Among 11 crystals that contain sulfur, we look for a minimum direct gap of 6.04 eV, within 0.20 eV. Calculations with G0W0@PBE in ABINIT handle one candidate at a time. These calculations start from structures relaxed with PBE. For every candidate, the mean atomic mass is already known:

```
candidate  structure  mean atomic mass (u)
MgZnCdS3        P3m1                  49.7
Zn3TeSeS        P3m1                  72.5
ZnHgS2          P3m1                  82.5
SiS2           I-42d                  30.7
ZnSn2SeS2       P3m1                  74.3
Zn2TeS         P-4m2                  72.6
ZrSO          P4/nmm                  46.4
CaHfSO2       P4/mmm                  56.5
LaYS3           P3m1                  64.8
Mg2TeS          P3m1                  52.1
Li2H2SO           Pm                  10.7
```

For crystals that contain sulfur, the mean atomic mass and the minimum direct gap tend to move in opposite directions. Earlier results show that a higher mean atomic mass mostly means a smaller minimum direct gap. The search follows that hint.

We start with Mg2TeS. The calculation gives 2.69 eV. This is below the target. A candidate with a lower mean atomic mass should help, and Li2H2SO has one, at 10.7 u. Its result is 5.90 eV. That makes this crystal the answer. It took two runs to find it.